## Finding the right band gap among crystals that contain boron

Goal: find which of 11 crystals that contain boron has a band gap of 2.3 eV, within 0.1 eV. We calculate the band gap one candidate at a time with WC in GPAW 26.7.0. The crystal structures were relaxed beforehand with r2SCAN. Here is the mean atomic mass for every candidate, known before the search:

```json
[
  {"candidate": "V2AlB2 (Cmmm)", "mean atomic mass (u)": 30.10},
  {"candidate": "AlB2N3 (Imm2)", "mean atomic mass (u)": 15.10},
  {"candidate": "InCu2BS4 (I-4)", "mean atomic mass (u)": 47.62},
  {"candidate": "AlBN2 (P3m1)", "mean atomic mass (u)": 16.45},
  {"candidate": "B2AsN (Pmn2_1)", "mean atomic mass (u)": 27.64},
  {"candidate": "Ta2WB6 (R-3m)", "mean atomic mass (u)": 67.84},
  {"candidate": "Cr4BC (I422)", "mean atomic mass (u)": 38.47},
  {"candidate": "Sc3Al3GaBN8 (Pm)", "mean atomic mass (u)": 25.53},
  {"candidate": "GaBSbAs (Pmm2)", "mean atomic mass (u)": 69.30},
  {"candidate": "BAs (wurtzite)", "mean atomic mass (u)": 42.87},
  {"candidate": "GaB2SbP2 (P3m1)", "mean atomic mass (u)": 45.84}
]
```

Among crystals that contain boron, a higher mean atomic mass mostly goes with a smaller band gap in earlier results. We use that to guide the choice. First candidate: Cr4BC, with a band gap of 0.0 eV. That falls short. Trying a lower mean atomic mass with AlB2N3 (15.10 u) gives 3.0 eV. A straight line through the last two results puts the target at a mean atomic mass of about 20.55 u. Of those left, AlBN2 (16.45 u) is closest, and it gives 4.1 eV. That went the wrong way for AlBN2. Mean atomic mass clearly isn't the whole story, but the search goes on. Since the value exceeds the target, the next candidate is V2AlB2, whose mean atomic mass is higher at 30.10 u. Its result is 0.0 eV. Linear estimate: a mean atomic mass of about 22.44 u. The nearest remaining candidate is Sc3Al3GaBN8 at 25.53 u, which gives 2.3 eV. That matches 2.3 eV within the tolerance, so this is our crystal.